Among 14 crystals of space group P3m1, one with a maximum zone-centre phonon frequency without LO shift of 853.8 cm⁻¹ is wanted. Results within 20.0 cm⁻¹ count as a match. The maximum zone-centre phonon frequency without LO shift comes from GFN1-xTB calculations in tblite 0.8.0, done for one candidate after another.

For each candidate, the bulk modulus is already known from earlier work. The table shows these values.

```
candidate,bulk modulus (GPa)
Si5Ge2SnC4,125.94
AlIn5P6,67.78
AlGa3SbAs3,59.08
SiC2,254.45
NbW3SeS7,59.27
Si5Ge4Sn3,63.85
In4As3P,56.43
AlIn2P3,67.67
ZrWSe3S,50.83
Si4Ge7Sn,69.59
Ga2InAs3,59.20
AlGaIn4P6,69.44
Ge15Pb,65.28
HfSi3C4,162.28
```

The choice of candidate follows earlier results. For crystals of space group P3m1, the bulk modulus and the maximum zone-centre phonon frequency without LO shift mostly rise together.

First, AlGa3SbAs3 is calculated. The result is 370.1 cm⁻¹.

The result falls short of the target. The next crystal needs a higher bulk modulus. Si5Ge2SnC4 fits this with 125.94 GPa. Its result is 825.6 cm⁻¹.

This is too low. The next choice is HfSi3C4, which has a higher bulk modulus of 162.28 GPa. Its result is 846.1 cm⁻¹.

The result lies within the tolerance. This crystal is the answer, found after three runs.